Screening crystals of two elements by their volume per atom

We search among 8 crystals of two elements for one whose volume per atom equals 14.28 Å³ to within 0.80 Å³. Each candidate is calculated in turn, using PBEsol in the unnamed plane-wave code.

The mean atomic mass is already known for every candidate, and the table below lists it.

| candidate | structure | mean atomic mass (u) |
|---|---|---|
| CrI3 | BiI3 type | 108.2 |
| Ba2Os | I4/mmm | 155.0 |
| SiC | zinc blende | 20.0 |
| AlFe3 | Fm-3m | 48.6 |
| PbTe2 | fluorite | 154.1 |
| HfC | NiAs type | 95.3 |
| AlPt | P2_13 | 111.0 |
| SnO | CsCl type | 67.4 |

In earlier results for crystals of two elements, a higher mean atomic mass has mostly been accompanied by a larger volume per atom. We use this trend to decide which of the candidates to examine.

1. The first candidate is PbTe2, and its volume per atom comes out as 34.66 Å³.
2. Since the value lies above the target, we turn to a crystal with a lower mean atomic mass, namely SnO with 67.4 u, and obtain 14.65 Å³.

With that, the search is over, since this crystal matches the target within the tolerance after two runs.